The question is: what pressure brings the band gap of NaI (rock salt) to 4.617 eV, to within 0.020 eV? The calculations use r2SCAN in Quantum ESPRESSO. All structures had first been relaxed with PBEsol. The properties were then calculated with another method. For this question, the set of allowed settings is fixed: 0, 0.5, 1, 1.5 and 2 GPa.

The first run, at 0 GPa, gives 4.527 eV.

The result of the first run, made at the edge of the range of settings, was below the target. This leaves settings on one side only. Of these, 1 GPa is run next, with the result 4.691 eV.

A linear estimate from the last two runs puts the target near 0.55 GPa. We use the closest available setting, 0.5 GPa. It gives 4.613 eV.

This lies within the tolerance around the target, and the search is complete after three runs.